Among 10 crystals that contain sodium, we look for an electronic permittivity of 3.6 within 0.2, computing each candidate with PBEsol in VASP 6.6.1.

We take the minimum direct gap of each candidate from earlier calculations and collect it in the table below.

| candidate | structure | minimum direct gap (eV) |
|---|---|---|
| BaNa2SiS4 | I-42m | 2.9 |
| Na3NbS4 | P-43m | 3.0 |
| Na2CuPS4 | I-4 | 2.2 |
| Na2IBrO6 | Cm | 4.0 |
| Rb2NaTi2AgO6 | C2 | 2.4 |
| Cs2NaF3 | P-3m1 | 5.6 |
| KNaF2 | R-3m | 6.1 |
| NaNbO3 | Pnma | 2.0 |
| Na2NbBiO6 | R3 | 1.6 |
| CsNaF2 | R-3m | 5.6 |

Among crystals that contain sodium, a larger minimum direct gap has mostly gone together with a lower electronic permittivity in earlier results, and the search makes use of this.

We begin with KNaF2 and find 2.0. This is too low, so we take a crystal with a smaller minimum direct gap next: Na2IBrO6, whose minimum direct gap is 4.0 eV. It gives 2.3. To raise the result, we pick BaNa2SiS4, whose minimum direct gap is smaller at 2.9 eV. The calculation gives 4.4. A straight line through the last two results puts the target at a minimum direct gap of about 3.3 eV. Among the remaining candidates Na3NbS4 comes nearest (3.0 eV), and it gives 2.4. We end the search after four runs with no crystal found. Applied to the values obtained, the rule that guides the search requires a minimum direct gap between 2.9 eV and 3.0 eV. All untried candidates lie outside this window. The closest value is BaNa2SiS4's, 4.4.